Search for the pressure that brings the lattice parameter c of SnGeSiC (Pmm2) to 5.1587 Å, within 0.0200 Å, using PBEsol calculations in VASP 6.6.1. Calculations are limited to the settings 0, 5, 10 and 20 GPa.

Began at 5 GPa and got 5.4928 Å. As the value is too high and pressure usually shortens the lattice parameters, the search moves to 20 GPa. This gives 5.1507 Å. Inside the tolerance, so search finished. Total: two runs. Interpolated between runs: 5.1587 Å exactly at roughly 19.65 GPa.